Calculations with PET-OMat-S+D3(BJ) in UPET determine the biaxial strain in the (0001) plane that brings the mean nearest-neighbour distance of MoTeS (R3m) to 2.5329 Å within 0.0020 Å. Runs are possible only at 0, +1.2, +2.4 and +3.6 %.

At 0 % the value is 2.5141 Å. The value so far is too low. Since stretching a crystal usually moves its atoms apart, the next setting is +2.4 %, which gives 2.5342 Å. That matches 2.5329 Å within tolerance, and the search stops here, after two runs.